The question was at which biaxial strain in the (001) plane TiV3O8 (Cm) would have a density of 4.12 g/cm³, to within 0.01 g/cm³. Calculations with PBEsol in VASP were used to answer it. Because runs were possible at -3.6, -2.4, -1.2 and 0 % only, the search was restricted to this set of settings.

The first run, at −3.6 %, gave 4.15 g/cm³. At this point the value was too high. From physics, stretching a crystal usually lowers its density. Following this, −2.4 % was run next and gave 4.13 g/cm³. As this was close enough to 4.12 g/cm³, the search was finished.